At which strain along [1-100] under uniaxial stress does the minimum direct gap of MgCdGeSnO6 (R3) come to 2.262 eV, within 0.005 eV? This question is answered here with r2SCAN calculations in the unnamed code. Before these calculations, the structures of the crystals had been relaxed with a different method, PBEsol. Only the settings -2, -1, 0, +1 and +2 % were available for the runs.

The first run, at 0 %, gives 2.299 eV. This value is higher than the target, and to find out which way to go a second run was made at -2 %, which gives 2.320 eV. Because the last step was in the wrong direction, +1 %, on the opposite side, was tried next, and it gives 2.261 eV. As this falls within the allowed deviation from 2.262 eV, the search stopped here, having taken three runs in total.

To give a complete picture, the runs are set out below in the same order in which they were made.

| strain (%) | minimum direct gap (eV) |
|---|---|
| 0 | 2.299 |
| -2 | 2.320 |
| 1 | 2.261 |